The pressure at which Si3PbC (C2/m) attains a chosen density

The aim here is to find the pressure at which Si3PbC (C2/m) has a density of 5.812 g/cm³ to within 0.030 g/cm³. We address this with rev-vdW-DF2 in VASP 6.6.1. Runs are available at 0, 2, 4 and 8 GPa and at no other settings.

The first run, at 2 GPa, gives 5.643 g/cm³. The value so far is too low. Since pressure raises the density, the next run moved to 8 GPa, which gave 6.067 g/cm³.

The linear estimate based on the last two runs is about 4.4 GPa. Running at 4 GPa, the nearest setting on offer, gives 5.801 g/cm³. This is close enough to 5.812 g/cm³ to satisfy the tolerance, and the search stops at this point.